### Step by step: setting the band gap of LaTa3O9 (C2/m) with the strain along [010] under uniaxial stress

At which strain along [010] under uniaxial stress does the band gap of LaTa3O9 (C2/m) reach 2.309 eV? We allow a tolerance of 0.006 eV and find the answer with rev-vdW-DF2 calculations in CP2K 2026.2. Before these calculations, the crystal structures had been relaxed with PBEsol. Before we look for an answer, keep in mind that calculations can only be run at a fixed set of settings, namely -1, 0, +1 and +2 %.

Our first calculation is at 0 %, and the result is 2.322 eV. This is too high. From one run alone we cannot tell which way to move, so a second run is made at −1 %. It gives 2.348 eV. The value got worse, which means we went in the wrong direction. We next run at +2 %, on the opposite side, and get 2.263 eV. The target lies between the results at 0 % and +2 %, so the next run is at +1 %, which lies between them. It gives 2.294 eV. The search ends without a matching setting. The target of 2.309 eV lies between the results for 0 % and +1 %, which are neighbouring settings, but neither result is within the tolerance. The closer of the two is 0 %, with 2.322 eV. A straight line between the two results would reach the target at about +0.5 %.